The question is which of 14 crystals that contain silicon has a band gap of 1.1 eV, within 0.2 eV. The band gap is calculated one candidate at a time with PBEsol in Quantum ESPRESSO 7.5.

Each candidate's mean atomic mass is already known. The table below shows these values.

| candidate | mean atomic mass (u) |
|---|---|
| TiSi2O6 (C2) | 22.23 |
| Ba6SiSnO10 (I-42m) | 62.82 |
| Si4Ge5Pb (R3m) | 68.27 |
| SiGe2SnO8 (P2/m) | 35.00 |
| Ni7RuSi4 (C2/m) | 52.02 |
| NaGaSi2O6 (C2/c) | 24.49 |
| WSi2O6 (C222) | 37.33 |
| NaGaSiGeO6 (C2) | 28.94 |
| VWMoSi6 (Fmm2) | 55.47 |
| Sc3CuAu2Si3 (Amm2) | 75.18 |
| Si3Pb3N8 (C2) | 58.42 |
| RuSi (zinc blende) | 64.58 |
| Li4Ti2SiPbO10 (P-4m2) | 28.82 |
| HfSi4C5 (P3m1) | 35.09 |

Earlier results indicate a rule for crystals that contain silicon. Those with a higher mean atomic mass mostly show a smaller band gap. The search relies on this rule.

1. The search begins with Ni7RuSi4, which gives a band gap of 0.0 eV.
2. This is too low. A crystal with a lower mean atomic mass is next: HfSi4C5, with 35.09 u. It gives 1.0 eV.

This matches the target of 1.1 eV within the tolerance. It is the crystal that was sought.